### A search for a wanted density of states near the Fermi level among crystals of space group Immm that contain nitrogen

We search 12 crystals of space group Immm that contain nitrogen for one with a density of states near the Fermi level of 0.36 states/eV per atom. A deviation of up to 0.01 states/eV per atom is accepted. Each candidate is calculated in turn with PBEsol in VASP.

We already have the volume per atom of each candidate from earlier calculations. The values are as follows.

```
candidate,volume per atom (Å³)
Zr3Hf2N5,11.6
ZrHf2Nb2N5,11.1
HfTi4N5,9.8
Zr2NbN3,11.3
Nb3CN2,10.7
Ti4WN5,9.4
Zr2Nb3CN4,11.1
Ti4VN5,9.1
Nb2WCN2,10.6
Sc2InB2N5,9.8
ZrNb4N5,10.8
Zr3Hf2C2N3,12.0
```

Earlier results for crystals of space group Immm that contain nitrogen show a pattern. Those with a larger volume per atom mostly have a lower density of states near the Fermi level. This guides our choice among them.

We start with ZrHf2Nb2N5. The calculation gives 0.44 states/eV per atom.

This result is too high. A crystal with a larger volume per atom is tried next. That is Zr3Hf2C2N3, with a volume per atom of 12.0 Å³. It gives 0.25 states/eV per atom.

Drawing a straight line through the two latest results gives a volume per atom of about 11.5 Å³. The nearest candidate left is Zr3Hf2N5, with a volume per atom of 11.6 Å³. Its result is 0.29 states/eV per atom.

The value is too low. We therefore choose a crystal with a smaller volume per atom. That crystal is Zr2NbN3, with 11.3 Å³. It gives 0.36 states/eV per atom.

This is within the tolerance of the target. This crystal is the one we were looking for.